Finding the pressure at which LaScO3 (P3m1) reaches a given band gap

The target is a band gap of 3.575 eV for LaScO3 (P3m1), with a tolerance of 0.008 eV. The setting to be varied is the pressure. All runs use PBE in FLEUR MaX-R8.1. A prior relaxation with PBEsol provided the crystal structures. Calculations are available only at the following settings: 0, 3, 6 and 12 GPa.

The first setting is 3 GPa. It gives 3.631 eV. The value is too high, but one run gives no direction. A further run at 6 GPa is needed. It yields 3.672 eV. On a linear estimate, the target lies at about -1.1 GPa. The nearest setting we can use is 0 GPa. There the value is 3.579 eV. This lies within the tolerance of the target, so the search ends.

The following table summarises the runs. The order is that in which they were carried out.

| pressure (GPa) | band gap (eV) |
|---|---|
| 3 | 3.631 |
| 6 | 3.672 |
| 0 | 3.579 |